### Worked example: tuning the strain normal to the plane of Mg3Zn5S8 (Pm) through the biaxial strain in the (100) plane

Using VASP 6.6.1 and r2SCAN, we search for the biaxial strain in the (100) plane at which Mg3Zn5S8 (Pm) reaches a strain normal to the plane of −0.93 % within 0.20 %. Calculations are available only at the following settings: -2, -1, +1 and +2 %.

To start, we try −2 %, which gives 1.84 %. Recall that a crystal that is stretched in a plane usually gets thinner across it. The value so far being too high, the next run takes +1 %, and the result is −0.90 %. Here the result meets the target within the tolerance, and the search is complete after two runs.